Here we search for the strain along [100] under uniaxial stress at which the uniaxial stress of AlInAs2 (P-4m2) equals -1.4 GPa to within 0.1 GPa, using PBEsol in VASP. The workflow supports runs at -1.6, -0.8, +0.8 and +1.6 % and at no other settings.

Our first run is at +0.8 % and gives 0.7 GPa. The value so far is too high. Since more stretching needs more tensile stress, the next setting to try is -1.6 %, which gave -1.4 GPa. We have our answer: -1.6 %, with a result of -1.4 GPa. That took two runs.